Mean nearest-neighbour distance of HfTi3N4 (R-3m) as a function of strain along [0001] under uniaxial stress

At which strain along [0001] under uniaxial stress does the mean nearest-neighbour distance of HfTi3N4 (R-3m) come to 2.147 Å, within a tolerance of 0.001 Å? This is established through calculations with r2SCAN using VASP. Only the settings -1, 0, +1 and +2 % are accessible to calculation.

An initial calculation at +2 % yields 2.157 Å.
The result so far is too high. The relation that stretching a crystal usually moves its atoms apart determines the side on which the search continues, and the calculation at 0 % yields 2.150 Å.
A straight line through the last two runs reaches the target at about -0.9 %. The nearest available setting is -1 %, which gives 2.147 Å.
The target is thereby reached within the tolerance, and the search closes after three runs.